Among 8 films that contain cadmium, we look for one with a minimum direct gap of 4.013 eV, within 0.080 eV. The minimum direct gap is calculated with r2SCAN+D3(BJ) using the unnamed code, for one candidate after another. Each candidate's mean nearest-neighbour distance has been calculated before, and the values are summarised below.

| candidate | crystal structure | film | mean nearest-neighbour distance (Å) |
|---|---|---|---|
| BaCdPF(100) | P4/nmm | 10.9 Å | 2.58 |
| ZnCdSeS(11-20) | R3m | 12.0 Å | 2.40 |
| ZnCd2Se2S(100) | I-4m2 | 10.5 Å | 2.47 |
| Zn4CdTe4Se(100) | Imm2 | 8.6 Å | 2.54 |
| CdSO4(100) | Pmn2_1 | 9.8 Å | 1.60 |
| CdF2(110) | fluorite | 21.0 Å | 2.30 |
| ScInCdO4(11-20) | R3m | 8.5 Å | 2.08 |
| CdCN2(11-20) | R-3m | 15.9 Å | 1.50 |

The choice is guided by earlier results for films that contain cadmium. In these, a larger mean nearest-neighbour distance mostly comes with a smaller minimum direct gap.

1. The search starts with Zn4CdTe4Se(100), which gives 2.196 eV.
2. Below the target: a smaller mean nearest-neighbour distance is needed, and CdSO4(100), at 1.60 Å, gives 4.042 eV.

This crystal therefore meets the target, and the search stops after two runs.